### Worked example: the biaxial strain in the (100) plane at which HfCoW (Fmmm) reaches a given strain normal to the plane

Worked exercise: using CHGNet 0.3.0 in the chgnet package, determine the biaxial strain in the (100) plane for which the strain normal to the plane of HfCoW (Fmmm) equals -0.9 % to within 0.2 %. We are restricted to the settings -1.5, -0.75, +0.75 and +1.5 %, since runs are possible at these and at no others.

We begin at -0.75 % and obtain 0.9 %. As the current value is too high and a crystal that is stretched in a plane usually gets thinner across it, the search moves to +0.75 %. This gives -1.0 %. We are within the tolerance, so the search is complete. By interpolation between the runs made, the value would equal -0.9 % at roughly +0.671 %.